This search looks for the pressure at which SrBi2O6 (P-31m) reaches a minimum direct gap of 2.19 eV, within 0.01 eV. I ran the calculations with SCAN in GPAW 26.7.0. All structures used here had first been relaxed with HSE06. Calculations can be carried out at 0, 2.5, 5 and 7.5 GPa and at no other setting.

At 0 GPa, the first result was 2.11 eV. Because the first result was too low at the extreme setting, only one side of the range is left to search. I took 5 GPa next and obtained 2.25 eV. A straight line through the last two runs reaches the target at about 2.9 GPa. The nearest available setting is 2.5 GPa, which gave 2.19 eV. The result lies within the tolerance of the target, so no further runs are needed.